Identifying a crystal of suitable minimum direct gap among crystals of three elements

The search covers 12 crystals of three elements and seeks a minimum direct gap of 4.619 eV, within 0.200 eV. The minimum direct gap of each candidate is calculated separately with HSE06@PBE in GPAW 26.7.0. The structures were taken from an earlier relaxation with PBEsol.

The candidates and their known mean atomic mass are listed in the table below.

| candidate | mean atomic mass (u) |
|---|---|
| MgZnO2 (Pc) | 30 |
| SrPbF4 (P4/mmm) | 62 |
| LiGaS2 (P-3m1) | 35 |
| CsSnI3 (cubic perovskite) | 126 |
| Mg3B2O6 (Pnnm) | 17 |
| HfPbO3 (I4/m) | 87 |
| MgSiN2 (Pna2_1) | 20 |
| Ga8As7P (P3m1) | 70 |
| AgPS3 (C2/m) | 47 |
| MgHgSe2 (P3m1) | 96 |
| Cd3SeS2 (P31m) | 80 |
| K2PdF4 (P4/mmm) | 37 |

For crystals of three elements, earlier results indicate that the mean atomic mass and the minimum direct gap mostly move in opposite directions: a higher mean atomic mass tends to accompany a smaller value of minimum direct gap. The choice of candidates follows this.

1. First, MgSiN2 is calculated, giving a minimum direct gap of 5.937 eV.
2. This result is too high, so the next candidate has a higher mean atomic mass: K2PdF4, with 37 u. It gives 3.377 eV.
3. A straight line through the previous two results reaches the target at a mean atomic mass of about 29 u. Calculating MgZnO2, the closest remaining candidate at 30 u, gives 3.718 eV.

The search ends without a match. According to the results obtained and the rule guiding the search, the wanted crystal should have a mean atomic mass between 20 u and 30 u, yet no candidate still untried falls in this range. The nearest value, 3.718 eV, belongs to MgZnO2.